We search for the biaxial strain in the (100) plane at which the in-plane stress of MnFeNi5Pd (P4/mmm) reaches −5.2 GPa within 0.5 GPa, computing each run with PBEsol in VASP 6.6.1. Runs are possible only at -1.6, -0.8, +0.8 and +1.6 %, and the search therefore stays within this set.

We begin with a run at +0.8 %. It gives 2.2 GPa. The current value is too high. Since more stretching needs more tensile stress, the search moves to −0.8 %, which gives −2.4 GPa. From a linear estimate through the last two points, the target lies at about −1.77 %. At the nearest setting, −1.6 %, we find −4.9 GPa. This lies within the tolerance, and the search ends after three runs.